**Adjusting the strain along [001] under uniaxial stress to set the transverse strain of Ti4TaAlGa4 (C2/m)**

Calculations at the PBE level in GPAW 26.7.0 were used to locate the strain along [001] under uniaxial stress at which Ti4TaAlGa4 (C2/m) attains a transverse strain of 0.68 %, to within 0.06 %. Runs can be carried out only at -2, -1, +1 and +2 %, with no intermediate settings.

At +2 %, the initial run returns -0.58 %. So far the value is too low. It is known that a crystal that is stretched in one direction usually shrinks across it, and the search therefore continues with -1 %, for which we obtain 0.31 %. According to a linear estimate from the last two runs, the target is reached at about -2.2 %. At -2 %, the closest available setting, we find 0.64 %. The value is within the tolerance, which ends the search.